# Crystals of space group I4_1/amd: selecting by minimum direct gap

Search among 11 crystals of space group I4_1/amd for a minimum direct gap of 1.34 eV, within 0.10 eV. Each minimum direct gap is calculated separately, with PBE in Quantum ESPRESSO 7.5. The mean atomic mass is known for all of them. It is listed below.

| candidate | mean atomic mass (u) |
|---|---|
| CaCrO4 | 26.0 |
| HfSe2 | 112.1 |
| ZrSnO4 | 45.7 |
| TiCO4 | 20.6 |
| ScPO4 | 23.3 |
| HfO2 | 70.2 |
| AgReS4 | 70.4 |
| NbBO4 | 28.0 |
| HfS2 | 80.9 |
| LuAlN2 | 57.5 |
| ZnHgF4 | 57.0 |

The choice rests on earlier results for crystals of space group I4_1/amd. In these, the minimum direct gap mostly falls as the mean atomic mass rises.

The search begins with ZnHgF4, whose minimum direct gap is 1.52 eV. The result is above the target. So the next pick is LuAlN2, with a higher mean atomic mass of 57.5 u. It gives 1.40 eV. This is the crystal that was sought.